Which biaxial strain in the (001) plane gives SiC (zinc blende) a mean nearest-neighbour distance of 1.921 Å, within 0.001 Å? Runs with PET-OMat-S in UPET settle the question. Calculations are available only at the following settings: 0, +1, +2 and +3 %.

The first run, at +1 %, gives 1.904 Å. The value so far is too low. Since stretching a crystal usually moves its atoms apart, the next run uses +2 %, which gives 1.912 Å.

A linear estimate from the last two runs points to about +3.1 %. The closest setting available is +3 %, which gives 1.921 Å. The value falls inside the tolerance around the target, 1.921 Å, and the search ends.